For Zn3Pd3GeSn (Pm), the biaxial strain in the (001) plane that gives a density of 9.066 g/cm³ within 0.010 g/cm³ is determined with PET-OMat-S, using UPET 0.3.1. The available settings are limited to 0, +1.2, +2.4 and +3.6 %.

A value of 9.107 g/cm³ results from the initial run at 0 %. The value obtained so far is too high. Since stretching a crystal usually lowers its density, +1.2 % was run next, and 9.061 g/cm³ was obtained.

The tolerance is met, and the search is concluded after two runs. An interpolation between the runs gives about +1.07 % for exactly 9.066 g/cm³.